**Which of the crystals that contain gallium reaches a given bulk modulus**

Among 14 crystals that contain gallium, the search looks for one with a bulk modulus of 93 GPa (within 6 GPa). Each candidate is calculated separately with LDA in VASP 6.6.1. Listed below is the formation energy for each candidate, known from calculations carried out earlier.

| candidate | formation energy (eV/atom) |
|---|---|
| GaAs (zinc blende) | -0.3191 |
| Ga2NiRu (P4/mmm) | -0.4023 |
| GaIn2P3 (I-4m2) | -0.2617 |
| Sc3Ga2N5 (C2/m) | -1.4770 |
| GaInO3 (R3c) | -2.0671 |
| Ga2InSb3 (I-4m2) | -0.0934 |
| Sc5GaN6 (P-62m) | -1.8622 |
| GaP (zinc blende) | -0.4161 |
| AlGaIn4As6 (P3m1) | -0.2433 |
| GaAlN2 (P-4m2) | -1.2628 |
| LuGaO3 (R3c) | -3.0506 |
| Al4GaAs5 (Imm2) | -0.4345 |
| Y2Al3GaN6 (P3m1) | -1.3590 |
| AlGaIn2SbAs3 (Pm) | -0.2139 |

Among crystals that contain gallium, earlier results suggest that the bulk modulus mostly falls as the formation energy rises. The search uses this to choose the next candidate.

For the first candidate, Sc3Ga2N5, the calculation gives 226 GPa. Too high, so the next choice is Ga2InSb3, whose formation energy is higher (-0.0934 eV/atom). The result is 52 GPa. A linear estimate from the last two results places the target near a formation energy of -0.4194 eV/atom. The closest remaining candidate is GaP, at -0.4161 eV/atom. It gives 90 GPa. GaP gives 90 GPa, which meets the target of 93 GPa. In all, three runs were made.